### Setting the Fermi velocity of MoB2 (P6/mmm) through the pressure

At what pressure does MoB2 (P6/mmm) reach a Fermi velocity of 6.998 ×10⁵ m/s, to within 0.020 ×10⁵ m/s? I run r2SCAN calculations in Quantum ESPRESSO to answer that. The geometries are those relaxed with PBEsol, a separate step with another method. I can run the calculations at 0, 5, 10, 15 and 20 GPa and at no other settings.

My first run is at 15 GPa. It gives 7.099 ×10⁵ m/s. Too high so far, and one point does not show which way to move. A second run at 10 GPa gives 6.993 ×10⁵ m/s. It falls within the tolerance, which ends the search after two runs. Interpolating between the results, I estimate exactly 6.998 ×10⁵ m/s at about 10.24 GPa.